### Searching among crystals of space group P6_3/mmc for a particular volume per atom

The task: find among 10 crystals of space group P6_3/mmc one whose volume per atom is 18.1 Å³, within 0.6 Å³. I worked through the candidates one at a time with rev-vdW-DF2 in Quantum ESPRESSO 7.5. Here is the mean atomic mass of each candidate, known in advance:

| candidate | mean atomic mass (u) |
|---|---|
| GaS | 50.9 |
| InSe | 96.9 |
| WTe2 | 146.3 |
| GaSe | 74.3 |
| SiC | 20.0 |
| W2SbP2 | 110.3 |
| GeC | 42.3 |
| Se2C | 56.7 |
| GaTe | 98.7 |
| WSe2 | 113.9 |

To pick the next candidate, I leaned on a pattern seen in earlier results for crystals of space group P6_3/mmc: where the mean atomic mass is higher, the volume per atom is mostly larger as well.

The first candidate is GaTe, and its volume per atom comes out as 30.7 Å³. That is too high, so next comes a crystal with a lower mean atomic mass: SiC, with 20.0 u. It gives 14.5 Å³. By a straight line through the last two points, the target should lie at a mean atomic mass near 37.5 u. I chose GeC (42.3 u) and got 16.2 Å³. A straight line through the last two results puts the target at a mean atomic mass of about 67.2 u. Of the remaining candidates, GaSe comes nearest (74.3 u), and it gives 25.0 Å³. The linear estimate from the last two results is a mean atomic mass of about 49.2 u. GaS, with 50.9 u, is nearest among those left and gives 21.8 Å³. After five runs, the search ends without a match. Going by the results so far and the rule I used to steer the search, the crystal I was after should have a mean atomic mass between 42.3 u and 50.9 u. Yet none of the candidates I had not tried falls in that range. The closest I came was GeC, at 16.2 Å³.